The aim is to find the biaxial strain in the (0001) plane at which the strain normal to the plane of ScInN2 (R-3m) reaches -1.054 %, within 0.100 %. Calculations with PBE in SIESTA 5.4.2 are used to answer this. Runs can be performed at -2, -1, +1 and +2 %, and at no settings in between.

The search begins at +1 %, with a result of -0.529 %.

At this point the result is too high. It is known that a crystal that is stretched in a plane usually gets thinner across it. This points the search toward +2 %, where the value is -1.053 %. Since this falls within the tolerance, the search is finished.